At what share of Cl replaced by I is the longitudinal speed of sound of RbCl (rock salt) equal to 2.37 km/s, within 0.04 km/s? PBEsol calculations in VASP give the answer. Calculations can be done at 0, 25, 50, 75 and 100 % and at no other setting.

The search starts at 50 %, with a result of 2.56 km/s. That is too high, and one run does not show which way to go. A second run at 25 % gives 2.80 km/s.

The last two results, joined by a straight line, hit the target at about 70 %. A run at 75 %, the nearest setting, gives 2.38 km/s. This is within the tolerance of the target, so the search ends.